For NbTeO (Pmn2_1), the pressure is varied until the density equals 8.476 g/cm³ within 0.050 g/cm³. All runs use PBEsol in VASP. Runs can be performed at the following settings only: 0, 5, 10 and 20 GPa.

The first run is made at 0 GPa. Result: 7.426 g/cm³. The value so far is too low. Since pressure raises the density, 10 GPa was run next. It gave 7.990 g/cm³. The last two runs, joined by a straight line, point to about 18.6 GPa. At 20 GPa, the nearest available, 8.441 g/cm³ is obtained. With this, the target of 8.476 g/cm³ is matched within the tolerance. The search ends here.